Which of 15 crystals of space group I4_1/amd has a minimum direct gap of 1.508 eV, within 0.200 eV? The minimum direct gap is calculated for one candidate at a time, with PBE in Quantum ESPRESSO 7.5. Earlier calculations provide the volume per atom of all candidates. They are collected in the table below.

\begin{tabular}{lr}
\hline
candidate & volume per atom (Å³) \\
\hline
BaCu2O2 & 17.070 \\
HfO2 & 14.187 \\
CaZnF4 & 12.369 \\
YInN2 & 13.955 \\
SiO2 & 8.840 \\
LiAlO2 & 8.062 \\
NbBO4 & 9.078 \\
CaMoO4 & 15.374 \\
BiVO4 & 14.762 \\
GeO2 & 10.848 \\
HfSe2 & 27.164 \\
YVO4 & 13.607 \\
YAlN2 & 12.059 \\
HfS2 & 24.022 \\
NaReS4 & 29.248 \\
\hline
\end{tabular}

In crystals of space group I4_1/amd, the volume per atom and the minimum direct gap mostly move in opposite directions, as earlier results show. Those with a larger volume per atom thus tend to have a smaller minimum direct gap. This guided the search. HfSe2 is calculated first. Its minimum direct gap comes out as 0.637 eV. This lies below the target. A smaller volume per atom is needed. HfS2 has 24.022 Å³ and gives 1.215 eV. This is too low. A crystal with a smaller volume per atom is next. This is CaMoO4, with a volume per atom of 15.374 Å³. It gives 3.751 eV. The result is too high. The next crystal, BaCu2O2, has a larger volume per atom of 17.070 Å³. It yields 1.397 eV. This crystal is the one sought. The search needed four runs in total.